For AlInAs2 (P-4m2), we look for the biaxial strain in the (001) plane at which the band gap equals 0.69 eV to within 0.01 eV. Each run uses PBE in GPAW 26.7.0. Structures used here come from earlier relaxations with PBEsol. Calculations can be done at -1.2, 0, +1.2 and +2.4 % only, which sets the resolution of the answer.

The search begins at 0 %, which gives 0.72 eV. The first value is too high, and one point gives no direction. The run at −1.2 % returns 0.74 eV. Wrong direction: the next run goes to +1.2 %, on the opposite side, and yields 0.69 eV. That meets the target of 0.69 eV within the tolerance. The search ends after three runs.

Table of runs to date, in the order performed:

| strain (%) | band gap (eV) |
|---|---|
| 0 | 0.72 |
| −1.2 | 0.74 |
| 1.2 | 0.69 |